For InSe (C2/m), find the share of Se replaced by S that gives a lattice parameter a of 4.1065 Å, to within 0.0080 Å. You compute each setting with r2SCAN+D3(BJ) in VASP 6.6.1. Only the settings 0, 25, 50, 75 and 100 % are available for runs.

The first run, at 25 %, gives 4.0632 Å. The result falls short of the target. A second run at 75 % shows the direction and gives 3.9872 Å. Since the result moved away from the target, you go the other way to 0 %. The result is 4.1033 Å. With this result the search is complete.